Which strain along [100] under uniaxial stress gives Pd2Pt (I4/mmm) a volume per atom of 15.329 Å³, allowing 0.008 Å³? The answer comes from calculations with PBE, run in VASP. Runs can only be done at -2, -1, 0, +1 and +2 %. Nothing in between is available.

We start at +1 % and obtain 15.409 Å³. We know that stretching a crystal usually gives it more volume. With the value so far too high, the next setting to try is −1 %. It gives 15.331 Å³. This meets the tolerance, which ends the search after two runs.